Here the task is to find, among 11 crystals of space group I-42m, a crystal with a minimum direct gap of 0.806 eV, within 0.100 eV. The minimum direct gap is calculated in SIESTA 5.4.2 with PBEsol, candidate by candidate.

Earlier calculations give the formation energy of each candidate, as listed below.

| candidate | formation energy (eV/atom) |
|---|---|
| Li3VO4 | −2.471 |
| Cs3NbO8 | −1.632 |
| Na2CdSnSe4 | −0.748 |
| K3NbO8 | −1.589 |
| Mg2AlAgTe4 | −0.523 |
| Na2CdSnS4 | −0.836 |
| Zr2HfTiO8 | −3.539 |
| Mg2AlAgSe4 | −0.896 |
| GaCu2BS4 | −0.567 |
| NaMg2AlTe4 | −0.708 |
| Na2CdSnTe4 | −0.509 |

The choice of candidates rests on earlier results for crystals of space group I-42m: in these, a higher formation energy usually comes with a smaller minimum direct gap.

Na2CdSnSe4 is taken first, with a result of 1.503 eV. To bring the value down, a crystal with a higher formation energy is needed. Na2CdSnTe4, with −0.509 eV/atom, gives 0.316 eV. A linear estimate from the last two results places the target near a formation energy of −0.608 eV/atom. The closest remaining candidate is GaCu2BS4, at −0.567 eV/atom, which yields 0.757 eV. With this result the search is complete after three runs, and this crystal is the one sought.